**Search over pressure for a given mean nearest-neighbour distance of MoB (Cmcm)**

Which pressure brings the mean nearest-neighbour distance of MoB (Cmcm) to 2.0656 Å, within 0.0010 Å? Calculations with PET-OMAD-S, done in UPET, settle this. Calculations can be done at 0, 2.5, 5 and 10 GPa and at no other setting.

The first run, at 0 GPa, gives 2.0765 Å. The value is too high. We know that pressure usually brings the atoms closer together. So we move to 5 GPa. The result is 2.0653 Å.

This is within the tolerance. The search ends. Interpolation between the runs puts exactly 2.0656 Å at about 4.87 GPa.